# Determining the biaxial strain in the (0001) plane needed for a given volume per atom of TiSn2Se3S3 (P3m1)

Our question concerns TiSn2Se3S3 (P3m1): for which biaxial strain in the (0001) plane is its volume per atom equal to 22.448 Å³, within a tolerance of 0.030 Å³? We answer it by calculation, using VASP 6.6.1 with PBE+D3(BJ). The calculations can be carried out only at the following settings: -2.25, -1.5, -0.75 and 0 %.

Our starting point is 0 %, which gives 22.649 Å³. Our result is too high, and we use what is known to decide the next step. As stretching a crystal usually gives it more volume, the appropriate setting is −1.5 %. With it we obtain 22.218 Å³.

A straight line through the last two results reaches the target at about −0.70 %. The nearest available setting is −0.75 %, which gives 22.437 Å³. Since this value is close enough to the target of 22.448 Å³, the search is complete. It took three runs.